## Exercise: finding a wanted substitution energy among bismuth-doped crystals

Our target is a substitution energy of 1.244 eV, with a tolerance of 0.200 eV. The candidates are 9 bismuth-doped crystals. We compute their substitution energies one by one with MACE-MPA-0 in MACE 0.3.16.

Before starting, we collect the distance to the site's neighbours of each candidate. These results come from earlier calculations and appear in the table below.

```
candidate    crystal structure                             defect  mean distance to neighbours (Å)
Zr4Pt3RuSi4                 Pm         Bi-doped, cell of 24 atoms                             2.86
ZnCuAgSnSe4                I-4         Bi-doped, cell of 32 atoms                             2.82
Sn4TeS7                    R3m         Bi-doped, cell of 24 atoms                             2.85
Hf3Sb                 P6_3/mmc         Bi-doped, cell of 24 atoms                             3.15
NbSeS                        –  Bi-doped, sheet, cell of 36 atoms                             3.06
Zn3Cd3Se2S4               P3m1         Bi-doped, cell of 36 atoms                             2.82
ZrO2                    P2_1/c         Bi-doped, cell of 48 atoms                             2.35
Si11Ge                    P3m1         Bi-doped, cell of 48 atoms                             2.63
MoN                   P6_3/mmc         Bi-doped, cell of 32 atoms                             2.40
```

Among bismuth-doped crystals, a larger distance to the site's neighbours mostly goes with a lower substitution energy. This is known from earlier results. It helps us choose the next candidate. The search begins with Bi-doped Hf3Sb, which gives 0.956 eV. Too low. Next comes Bi-doped NbSeS, with a smaller distance to the site's neighbours of 3.06 Å. It yields 1.258 eV. This lies within the tolerance. The search therefore stops at this crystal.